Calculations with VASP at the r2SCAN level are employed to determine the pressure at which the volume per atom of Zr2TiPb3O9 (Cmmm) equals 13.306 Å³ within 0.040 Å³. In practice this question can only be addressed at 0, 3, 6 and 12 GPa, since these are the only settings at which runs are possible.

At 0 GPa, the initial calculation yields 13.773 Å³. The result so far was too high, and since pressure lowers the volume per atom, the next run used 3 GPa, which gave 13.530 Å³.

Drawing a straight line through the last two points suggests roughly 5.8 GPa, so the run is made at the nearest setting, 6 GPa, which yields 13.310 Å³. As this result falls within the tolerance around the target of 13.306 Å³, the search stopped at this point.

All of the runs mentioned in this section appear in the table below, listed in the order they were performed.

| pressure (GPa) | volume per atom (Å³) |
|---|---|
| 0 | 13.773 |
| 3 | 13.530 |
| 6 | 13.310 |